### Finding a crystal with a set density among crystals of two elements

The question in this part is which of 13 crystals of two elements has a density of 8.285 g/cm³, within 0.300 g/cm³, where the density is calculated for one candidate at a time with optB88-vdW in CP2K 2026.2.

Since the mean atomic mass is already available for every candidate, it is given in the following table.

```
candidate           mean atomic mass (u)
SnO2 (rutile)                         50
HfS (WC type)                        105
AuBr (P4_2/ncm)                      138
SiGe (R-3m)                           50
GeO2 (Fd-3m)                          35
MoTe2 (R3m)                          117
TaAl3 (I4/mmm)                        65
PdGe (zinc blende)                    90
KBr (rock salt)                       60
LaS (rock salt)                       85
TaSi (Cmmm)                          105
PtSi2 (fluorite)                      84
BN (P-6m2)                            12
```

Earlier results for crystals of two elements show that those with a higher mean atomic mass mostly also have a higher density, and this trend was used to guide the choice of candidates.

1. I started with GeO2, and its density comes out as 2.712 g/cm³.
2. As this is too low, a crystal with a higher mean atomic mass was needed, so TaSi (mean atomic mass of 105 u) came next and gave 10.907 g/cm³.
3. Drawing a straight line through the last two results, the target would be reached at a mean atomic mass of about 83 u, so the nearest remaining candidate, PtSi2 (84 u), was calculated next and gives 8.376 g/cm³.

As this falls within the allowed deviation from 8.285 g/cm³, this crystal is the one that was sought, and the search stopped here.